Which of these 9 crystals that contain tin has an effective hole mass of 0.482 mₑ, within 0.070 mₑ? I calculate the effective hole mass one candidate at a time, with PBEsol in GPAW.

Earlier calculations give the band gap of each candidate:

| candidate | structure | band gap (eV) |
|---|---|---|
| SnPbBi2O6 | R32 | 0.761 |
| Cs2SnPbCl6 | Fm-3m | 1.079 |
| Si2GeSn3N8 | Imm2 | 0.869 |
| Si6GeSnO16 | C2 | 3.927 |
| Cs2SnPbI5Br | Pmmm | 0.595 |
| TiSnPb2O6 | Fm-3m | 2.545 |
| GeSnC2 | Cm | 1.943 |
| Cs2SnPbBr3Cl3 | Cmmm | 0.686 |
| Mg4GeSnO8 | P2/m | 3.106 |

Earlier results for crystals that contain tin show that those with a larger band gap mostly have a larger effective hole mass. I use this to choose candidates.

I start with Mg4GeSnO8. Its effective hole mass comes out at 1.719 mₑ.

Too high. Moving to a smaller band gap, the next choice is GeSnC2 (1.943 eV), which yields 0.376 mₑ.

Too low a result was obtained, and the next candidate, TiSnPb2O6, was picked for its larger band gap of 2.545 eV. Its result is 0.515 mₑ.

That is the crystal sought. I needed three runs to find it.